# Adjusting the pressure to bring Zr2HfSiO8 (I-4) to a target change in volume per atom

At what pressure does the change in volume per atom of Zr2HfSiO8 (I-4) reach −7.400 %, within 0.300 %? To be settled by PET-OMAD-S calculations in UPET. We are restricted to 5, 10, 15 and 20 GPa. Any other setting cannot be run.

First run at 15 GPa: −5.837 %. That is above the target. With only one point the direction is unclear, so a second run at 10 GPa, giving −4.102 %. A straight line through the last two runs reaches the target at about 19.5 GPa. Nearest available setting is 20 GPa, which gives −7.431 %. That meets the target of −7.400 % within tolerance. No further runs needed.